Films with (10-10) faces screened for a target surface energy

Among 8 films with (10-10) faces, the task is to find one with a surface energy of 0.99 J/m², within 0.03 J/m². The surface energy is calculated with CHGNet 0.3.0 in the chgnet package, one candidate at a time.

For each candidate, the mean nearest-neighbour distance has been calculated before. These values are collected in the table below.

<table>
<tr><th>candidate</th><th>crystal structure</th><th>film</th><th>mean nearest-neighbour distance (Å)</th></tr>
<tr><td>FeSe(10-10)</td><td>NiAs type</td><td>13.3 Å</td><td>2.5091</td></tr>
<tr><td>NaInO2(10-10)</td><td>R-3m</td><td>4.7 Å</td><td>2.1318</td></tr>
<tr><td>ZrHfN2(10-10)</td><td>R-3m</td><td>4.6 Å</td><td>2.1079</td></tr>
<tr><td>FeTe(10-10)</td><td>NiAs type</td><td>7.1 Å</td><td>2.5564</td></tr>
<tr><td>FeGe(10-10)</td><td>P6/mmm</td><td>5.7 Å</td><td>2.3900</td></tr>
<tr><td>ZrN(10-10)</td><td>NiAs type</td><td>11.0 Å</td><td>2.2641</td></tr>
<tr><td>NiPdSi(10-10)</td><td>P-62m</td><td>10.7 Å</td><td>2.3233</td></tr>
<tr><td>TiPdGe(10-10)</td><td>P-62m</td><td>7.6 Å</td><td>2.5604</td></tr>
</table>

Since earlier results for films with (10-10) faces mostly pair a larger mean nearest-neighbour distance with a lower surface energy, the mean nearest-neighbour distance of each candidate serves as a guide to its surface energy.

1. The first candidate is ZrHfN2(10-10), and its surface energy comes out at 1.38 J/m².
2. That is too high. A candidate with a larger mean nearest-neighbour distance is needed, so NiPdSi(10-10) (2.3233 Å) comes next and gives 1.01 J/m².

This meets the target: NiPdSi(10-10) gives 1.01 J/m². In total, two runs were needed.